For GaAlSb2 (R3m), I searched for the biaxial strain in the (0001) plane that gives a minimum direct gap of 0.33 eV within 0.05 eV, using r2SCAN in GPAW. Before these calculations, all crystal structures were relaxed with PBEsol. The setting can only take the values -2.4, -1.2, 0, +1.2 and +2.4 %.

The initial calculation at -1.2 % gives 0.84 eV. Too high. With a single point the direction is unknown, so a second run at -2.4 %: 0.94 eV. Wrong direction. Going to the other side, at 0 %, gives 0.71 eV. That step went the right way but not far enough, so next is +1.2 %: 0.43 eV. The change was in the right direction but too small. A run at +2.4 % gives 0.17 eV. Neither +1.2 % nor +2.4 % gets within the tolerance, although the two are neighbours and their results enclose 0.33 eV. Closest: +1.2 % (0.43 eV). If the value varied linearly between them, the target would be reached at about +1.7 %.